The task is to determine at which pressure the lattice parameter c of Cl (Cmce) comes to 7.75 Å within 0.03 Å. Each run is an HSE06+D3 calculation in VASP. Runs are available only at 0, 1.5, 3 and 6 GPa, and no intermediate settings may be used.

A first calculation at 3 GPa yields 7.95 Å. At this stage the value is too high. It is known that pressure usually shortens the lattice parameters, and so the setting 6 GPa should bring the value closer to the target. The run gives 7.77 Å. The result lies within the tolerance, and the search for 7.75 Å is complete after two runs.